At which share of Ag replaced by Li does the lattice parameter c of AgPt (R-3m) reach 14.349 Å, within 0.004 Å? Calculations with SevenNet-0 in SevenNet 0.13.0 answer this. Runs could be performed at 0, 6.25, 12.5 and 25 % and at no other settings.

Starting at 0 %, the value obtained is 14.422 Å. With the first run placed at the extreme end of the range and its result too high, the search could only move in one direction. 12.5 % was therefore tried next, giving 14.408 Å. The direction was right, the distance not. At 25 %, further along, the value is 14.348 Å. The result falls within the tolerance, which concluded the search.